At which biaxial strain in the (001) plane does the band gap of Ga3AlAs4 (Pm) reach 0.46 eV, to within 0.01 eV? Calculations with PBEsol in VASP answer the question. The available runs cover -2, -1, 0, +1 and +2 % and nothing in between.

Starting from 0 %, the calculation gives 0.62 eV.

The value is above the target. One point gives no direction, so we try +2 % next and get 0.46 eV. This lies close enough to the target to end the search.